To identify, among 15 crystals of two elements, a crystal with a shear modulus of 34 GPa to within 4 GPa, MACE-MPA-0+D3(BJ) calculations in MACE are carried out for one candidate after another.

For each candidate the volume per atom has been computed before, and the results are set out here.

```
candidate    structure  volume per atom (Å³)
BaO          rock salt                21.291
NbAs            I4_1md                16.927
AlN           wurtzite                10.419
ZnO          rock salt                 9.952
AlAs       zinc blende                22.763
CdTe2             Pa-3                30.324
HgI2          P4_2/nmc                40.509
GeO2            rutile                 9.563
CdO           P4_2/mnm                17.424
InSe          P6_3/mmc                30.354
RuAs2             Pnnm                16.594
GaSb          wurtzite                28.628
Bi2Se3            R-3m                28.286
AlP        zinc blende                20.129
GaSb       zinc blende                28.723
```

Among crystals of two elements, a larger volume per atom has generally gone together with a lower shear modulus in earlier results. The search makes use of this. For GeO2, the first crystal calculated, the shear modulus is 134 GPa. To lower the result, a candidate with a larger volume per atom is needed, and CdTe2 (30.324 Å³) is calculated next, giving 14 GPa. On a linear estimate from the last two results, the target corresponds to a volume per atom of roughly 26.864 Å³. The closest remaining candidate is Bi2Se3, at 28.286 Å³, which yields 16 GPa. Joining the last two results by a straight line suggests a volume per atom near 9.944 Å³. Among those left, ZnO (9.952 Å³) is the nearest and gives 73 GPa. A straight line through the last two results puts the target at a volume per atom of about 22.496 Å³. Of the remaining candidates, AlAs comes nearest (22.763 Å³), and it gives 35 GPa. As the value lies within the tolerance of the target, this crystal is the one sought, found after five runs.